This search looked for a crystal among 12 crystals that contain sulfur whose minimum direct gap came to 1.3 eV within 0.1 eV, calculating each candidate in turn with revPBE+D3(BJ) in SIESTA.

The candidates and their known values of mean atomic mass were as follows.

```
candidate           mean atomic mass (u)
Mg4As2S (P-6m2)                    39.87
Al2CdS4 (spinel)                   42.09
Cu2ZnSnS4 (I-4)                    54.93
Mg3CdS4 (P-43m)                    39.20
Ga2SeS (P-3m1)                     62.62
SnSeS (P3m1)                       76.58
Zn3TeSeS (Cm)                      72.46
CdS (wurtzite)                     72.23
In2SeS (P-3m1)                     85.17
In8Te2Se3S3 (P3m1)                 94.18
Mg3Se2S (I-4m2)                    43.82
Al2SeS (P-3m1)                     41.25
```

In earlier results for crystals that contain sulfur, those with a higher mean atomic mass had mostly shown a smaller minimum direct gap. The candidates were selected on this basis. First, Al2CdS4 was calculated, giving 2.7 eV. The value lay above the target. Zn3TeSeS, with a higher mean atomic mass of 72.46 u, was calculated next and gave 1.4 eV. With this result, the crystal that had been sought was found after two runs.